The density of Bi2Te3 (R-3m) depends on the biaxial strain in the (0001) plane. We look for the biaxial strain in the (0001) plane at which it equals 7.55 g/cm³, within 0.01 g/cm³. All runs use r2SCAN+rVV10 in VASP. The calculations are limited to the settings -1, 0, +1 and +2 %.

At 0 %, the calculation gives 7.57 g/cm³.

The value so far is too high. We know that stretching a crystal usually lowers its density. This tells us which side to search. The next setting is +1 %, and it gives 7.51 g/cm³. The results for 0 % and +1 % lie on either side of 7.55 g/cm³. These two settings are neighbours. Neither is within the tolerance. We therefore keep 0 %, whose result is 7.57 g/cm³. The target would be reached at about +0.3 % on a straight line between them.